Among 11 films that contain nitrogen, which one reaches a density of states near the Fermi level of 0.61 states/eV per atom, within 0.02 states/eV per atom? Candidates are calculated one by one with PBEsol in GPAW 26.7.0.

Here is the mean nearest-neighbour distance for each candidate, taken from earlier calculations:

| candidate | crystal structure | film | mean nearest-neighbour distance (Å) |
|---|---|---|---|
| HfTiCrN3(010) | Imm2 | 8.6 Å | 2.074 |
| InN(001) | rock salt | 14.0 Å | 2.308 |
| CaN2(100) | I4/mmm | 5.3 Å | 1.614 |
| HfN(001) | rock salt | 9.0 Å | 2.184 |
| ZrTiN2(110) | P4/mmm | 11.0 Å | 2.143 |
| Zr2TiN3(001) | Immm | 18.9 Å | 2.163 |
| NbAlN2(11-20) | R-3m | 5.8 Å | 1.982 |
| WN(11-20) | WC type | 8.5 Å | 2.120 |
| NbN(10-10) | NiAs type | 5.1 Å | 2.113 |
| WMoN2(100) | Imm2 | 8.5 Å | 2.106 |
| Ti2N(001) | rutile | 7.5 Å | 1.993 |

For films that contain nitrogen, earlier results suggest that a larger mean nearest-neighbour distance usually comes with a lower density of states near the Fermi level, so the choice follows that trend. For WMoN2(100), the first candidate, the calculation gives 0.57 states/eV per atom. To bring the value up, HfTiCrN3(010) is next, as its mean nearest-neighbour distance is smaller (2.074 Å). The result is 0.32 states/eV per atom. That moved away from the target for HfTiCrN3(010), so the rule based on mean nearest-neighbour distance clearly has limits. To bring the value up, NbAlN2(11-20) is next, as its mean nearest-neighbour distance is smaller (1.982 Å). The result is 0.46 states/eV per atom. The value falls short, so the choice falls on CaN2(100), which has a smaller mean nearest-neighbour distance of 1.614 Å. It gives 0.60 states/eV per atom. With that, the search is over, since this crystal meets the target within tolerance.